At which pressure does the lattice parameter a of Cs2Zn3SeN2 (P6/mmm) reach 6.217 Å, within 0.008 Å? Calculations with PBE in GPAW 26.7.0 answer this question. Calculations can only be run at 0, 1.5, 3 and 4.5 GPa.

The first run, at 0 GPa, gives 6.325 Å. It is known that pressure usually shortens the lattice parameters. As the current value is too high, the next setting is 1.5 GPa, and it gives 6.276 Å.

A straight line through the last two runs reaches the target at about 3.3 GPa. The nearest available setting is 3 GPa, which gives 6.233 Å. The last step went the right way but not far enough, so the next run is at 4.5 GPa, further on. It gives 6.194 Å. The search ends without a match. Between 3 GPa and 4.5 GPa, which are neighbours among the available settings, the target of 6.217 Å is bracketed, yet both results miss the tolerance. The nearer one belongs to 3 GPa (6.233 Å), and linear interpolation puts the target at about 3.6 GPa.